# Dependence of the mean nearest-neighbour distance of RbK5Cl6 (C2/m) on the biaxial strain in the (100) plane

Calculations with PBEsol, performed in VASP 6.6.1, are used to find the biaxial strain in the (100) plane at which RbK5Cl6 (C2/m) has a mean nearest-neighbour distance of 3.1321 Å, allowing a deviation of 0.0010 Å. Calculations are available only at the settings 0, +0.75, +1.5 and +2.25 %.

The search begins at 0 %, where the result is 3.1104 Å. It is established that stretching a crystal usually moves its atoms apart. Since the value so far is too low, the search moved to +1.5 %, where the calculation gave 3.1249 Å. The last two results, joined by a straight line, point to about +2.24 %. Since the nearest available setting is +2.25 %, the next run is made there. It gives 3.1319 Å. That result is within the tolerance, and the search is complete after three runs.